The aim is the share of Al replaced by Sc at which GaAlAs2 (P3m1) has a mean nearest-neighbour distance of 2.458 Å, to within 0.002 Å. Calculations use PET-MAD-S 1.6 in UPET. The choice is limited to 0, 33.3, 66.7 and 100 %, since calculations are possible at these settings and at no others.

A first run at 100 % yields 2.504 Å. The search began at the limit of the available settings, and the result there was too high. With only one direction left open, the next run took 66.7 % and returned 2.481 Å. Drawing a straight line through the last two results puts the target near 33 %. The run at 33.3 %, the nearest setting, gives 2.470 Å. The last step went the right way but not far enough, so 0 % comes next. It gives 2.457 Å. This is within the tolerance. The search is complete after four runs.

The table below lists every run described above, in the order in which they were made.

| share replaced (%) | mean nearest-neighbour distance (Å) |
|---|---|
| 100 | 2.504 |
| 66.7 | 2.481 |
| 33.3 | 2.470 |
| 0 | 2.457 |